The task is to find, among 15 films with (11-20) faces, one whose ionisation energy is 6.158 eV to within 0.100 eV. Each candidate is calculated separately with HSE06@PBE in GPAW. The geometry of each crystal was taken from a previous relaxation with PBEsol.

For each candidate the band gap is already known from earlier calculations:

<table>
<tr><th>candidate</th><th>crystal structure</th><th>film</th><th>band gap (eV)</th></tr>
<tr><td>AlB3N4(11-20)</td><td>P3m1</td><td>5.4 Å</td><td>3.7</td></tr>
<tr><td>CdTe(11-20)</td><td>wurtzite</td><td>6.9 Å</td><td>2.6</td></tr>
<tr><td>GeSe(11-20)</td><td>R3m</td><td>7.8 Å</td><td>1.1</td></tr>
<tr><td>CaCdF4(11-20)</td><td>R-3m</td><td>3.8 Å</td><td>6.5</td></tr>
<tr><td>SnPbTeSe(11-20)</td><td>R3m</td><td>6.6 Å</td><td>0.7</td></tr>
<tr><td>SrMoSnO6(11-20)</td><td>P312</td><td>5.3 Å</td><td>3.5</td></tr>
<tr><td>Si2Ge(11-20)</td><td>P-3m1</td><td>5.8 Å, H-capped</td><td>2.1</td></tr>
<tr><td>Ga2In2Sb3As(11-20)</td><td>–</td><td>9 Å, As at the surface</td><td>1.5</td></tr>
<tr><td>MgZnHgS3(11-20)</td><td>P3m1</td><td>6.0 Å</td><td>3.0</td></tr>
<tr><td>CaPbTe2(11-20)</td><td>–</td><td>9 Å, Te at the surface</td><td>2.0</td></tr>
<tr><td>AlGaPN(11-20)</td><td>–</td><td>8 Å, N at the surface</td><td>1.0</td></tr>
<tr><td>GaP(11-20)</td><td>wurtzite</td><td>3.8 Å</td><td>2.7</td></tr>
<tr><td>CdPbSeS(11-20)</td><td>R3m</td><td>8.1 Å</td><td>1.9</td></tr>
<tr><td>GaAs(11-20)</td><td>wurtzite</td><td>4.0 Å</td><td>2.4</td></tr>
<tr><td>GaBiO3(11-20)</td><td>R3c</td><td>11.0 Å</td><td>3.6</td></tr>
</table>

In films with (11-20) faces, as earlier results show, the ionisation energy is mostly higher where the band gap is larger. This points to which candidate to take.

First, CdPbSeS(11-20) is calculated. The result is 5.285 eV. The value falls short of the target, which points to a crystal with a larger band gap. MgZnHgS3(11-20) has 3.0 eV, and its calculation gives 6.619 eV. A linear estimate based on the last two results points to a band gap of about 2.6 eV. We take CdTe(11-20), whose band gap of 2.6 eV is closest among those left, and get 5.881 eV. The linear estimate from the last two results is a band gap of about 2.8 eV. Of the crystals left, GaP(11-20), at 2.7 eV, is nearest, and it gives 6.287 eV. To summarize the outcome: the wanted crystal should have a band gap between 2.6 eV and 2.7 eV, judging by the results and by the rule used throughout. None of the untried candidates lies there, so the search stops without a match. For reference, the closest value is 6.287 eV, found for GaP(11-20).